### Looking for the right formation energy among crystals that contain cobalt

The question is which of 10 crystals that contain cobalt reaches a formation energy of -0.5251 eV/atom, give or take 0.0300 eV/atom. Each candidate gets its own PBEsol calculation in VASP. For guidance, this is the known mean atomic mass of each candidate:

| candidate | structure | mean atomic mass (u) |
|---|---|---|
| Ba2Zr2Co3O8 | I4/mmm | 50.79 |
| MnFe2CoNi4 | Pmmm | 57.54 |
| Fe5Co3NiPt | P4mm | 70.98 |
| CdFeCo2 | P4/mmm | 71.53 |
| Fe2CoPd2 | I4mm | 76.69 |
| Co2Ag3Ru | P2/m | 90.42 |
| CoNiPd2Si4 | P2_1/m | 55.35 |
| V2Ga2CoRe3 | R3m | 107.36 |
| FeCo2Si6 | P-3m1 | 38.02 |
| Co2SiGe | Pmn2_1 | 54.65 |

In crystals that contain cobalt, the trend from earlier results is that the formation energy is mostly higher where the mean atomic mass is higher. We'll let that guide the choice.

The first candidate is MnFe2CoNi4, which gives -0.0087 eV/atom.

Since the result is above the target, we pick FeCo2Si6 with its lower mean atomic mass of 38.02 u. That gives -0.5165 eV/atom.

This one meets the target of -0.5251 eV/atom within the tolerance, which makes it the crystal we were after.